At which strain along [100] under uniaxial stress does the band gap of Ga3AlAs4 (I-42m) come to 0.926 eV, within a tolerance of 0.009 eV? To answer this, a series of SCAN calculations was run in GPAW 26.7.0. The crystal structures used in these calculations had previously been relaxed with PBEsol. Calculations are available only at 0, +1, +2 and +3 %, so the answer can be given only in terms of these settings.

The first run, at 0 %, gives 1.101 eV. The opening run used a setting at the limit of the range, and its value turned out to be too high. This left only one side of the range open, so the search moved on to +2 %, where the value was 0.987 eV. A linear estimate from the two latest runs gives about +3.1 % for the target, and the nearest available setting, +3 %, produces 0.921 eV. This lies within the tolerance of the target, and the search therefore ends here.